## Finding the biaxial strain in the (001) plane at which WO3 (ReO3 type) reaches a target band gap

To find the biaxial strain in the (001) plane that gives WO3 (ReO3 type) a band gap of 2.02 eV (within 0.01 eV), I ran a series of HSE06@PBE calculations in GPAW. The atomic positions and cell shapes were taken from a prior r2SCAN relaxation. The set of settings is fixed at 0, +0.8, +1.6 and +2.4 %, and runs outside that set are not possible.

Starting at 0 %, the calculation gives 2.17 eV. At an end of the range, the first value was too high. There is nothing further out to try, so the search steps inward to +0.8 %, where the value is 2.12 eV.

Fitting a straight line to the last two runs gives roughly +2.40 %. Taking the nearest available setting, +2.4 %, the result is 2.02 eV. This result is close enough to 2.02 eV, and the search ends after three runs.

Here are all the runs described above, in the order they were made:

```
strain (%)  band gap (eV)
0                    2.17
0.8                  2.12
2.4                  2.02
```